A crystal with a maximum zone-centre phonon frequency without LO shift of 161 cm⁻¹, within 10 cm⁻¹, was searched for among 8 crystals that contain zinc. To this end, the maximum zone-centre phonon frequency without LO shift was computed with the unnamed plane-wave code, using PBEsol, for one candidate at a time.

The following table lists the candidates together with their bulk modulus, taken from earlier calculations.

| candidate | structure | bulk modulus (GPa) |
|---|---|---|
| ZnO | wurtzite | 144.88 |
| Mn2ZnNi | P4/mmm | 147.40 |
| K2ZnCdBi2 | P-6m2 | 21.45 |
| ZnSnO3 | R-3 | 162.28 |
| ZnCu2SiSe2S2 | C2 | 82.40 |
| ZnCd3HgTe5 | Cm | 42.85 |
| TiZnCu2Se2S2 | Fmm2 | 79.57 |
| Zn5HgTe5Se | P3m1 | 49.38 |

Earlier results for crystals that contain zinc show that those with a higher bulk modulus mostly have a higher maximum zone-centre phonon frequency without LO shift. This trend was used to guide the choice of candidates. The first candidate was TiZnCu2Se2S2, for which a maximum zone-centre phonon frequency without LO shift of 401 cm⁻¹ was obtained. The value being above the target, the next candidate was K2ZnCdBi2, which has a lower bulk modulus (21.45 GPa). It gave 162 cm⁻¹. Since this result lies within the tolerance, the search was concluded with this crystal.